Among 9 crystals that contain titanium, one with a formation energy of −1.99 eV/atom (tolerance 0.10 eV/atom) is sought. The formation energy is calculated candidate by candidate using PBEsol in Quantum ESPRESSO 7.5. Previously calculated values of the mean nearest-neighbour distance are as follows for each candidate.

```
candidate    structure  mean nearest-neighbour distance (Å)
TiZnO3             R3c                               1.8892
ZrTiPb2O6         Amm2                               2.0347
ZrHfTi2O8           P2                               1.9456
TiN          rock salt                               2.1022
TiPtSi2           Pmmm                               2.5967
TiNbV2S8            Pm                               2.2800
ZrTiO4          Pmn2_1                               1.8845
TiTaAl3Co3        Pmm2                               2.5610
TiZn3NiSiO8        R3m                               1.8307
```

For crystals that contain titanium, previous results suggest that the formation energy is mostly higher when the mean nearest-neighbour distance is larger, and the candidates are chosen with this in mind.

The first calculation, for ZrHfTi2O8, gives a formation energy of −3.34 eV/atom.

Too low, so TiNbV2S8 is chosen next for its larger mean nearest-neighbour distance of 2.2800 Å. Its result is −0.90 eV/atom.

A straight line through the last two results puts the target at a mean nearest-neighbour distance of about 2.1306 Å. Of the candidates left, TiN comes nearest (2.1022 Å), and it gives −1.96 eV/atom.

This crystal is therefore the one that was looked for, and no further candidates need checking.